# Crystal selection by minimum direct gap among sheets that contain tellurium

Among 14 sheets that contain tellurium, a crystal with a minimum direct gap of 1.137 eV (tolerance 0.030 eV) is sought. Each candidate is calculated separately with rVV10 in VASP. The mean nearest-neighbour distance of each candidate, known from earlier calculations, is listed below.

\begin{tabular}{lrr}
\hline
candidate & form & mean nearest-neighbour distance (Å) \\
\hline
GeBi2Te2Se2 & single layer & 2.9303 \\
SnAs2Te2Se2 & single layer & 2.8502 \\
WTeSe & single layer & 2.6506 \\
SiTe2 & single layer & 2.5594 \\
WMoTe3S & single layer & 2.6016 \\
MoTeSe & single layer & 2.6452 \\
GeBi2Te4 & 2 layers & 3.0757 \\
WTe2 & single layer & 2.7725 \\
Bi2Te3 & single layer & 3.1526 \\
GeSb2Te3Se & single layer & 2.9711 \\
SnSb2Te2Se2 & single layer & 2.9821 \\
SnSb2Te4 & 2 layers & 3.1244 \\
MoTe2 & single layer & 2.7679 \\
GeBi2Te2S2 & single layer & 2.8902 \\
\hline
\end{tabular}

For sheets that contain tellurium, earlier results indicate that mean nearest-neighbour distance and minimum direct gap mostly move in opposite directions: a larger mean nearest-neighbour distance goes with a smaller minimum direct gap. This relation is used to select candidates. The first candidate is SnAs2Te2Se2. Its minimum direct gap is 0.482 eV. Since the value falls short of the target, the search moves to a smaller mean nearest-neighbour distance. SiTe2, at 2.5594 Å, gives 1.201 eV. Assuming a linear relation between the last two points gives 2.5853 Å. The remaining candidate closest to this in mean nearest-neighbour distance is WMoTe3S (2.6016 Å). Its value is 1.131 eV. This is the crystal that was looked for. No further candidates are examined.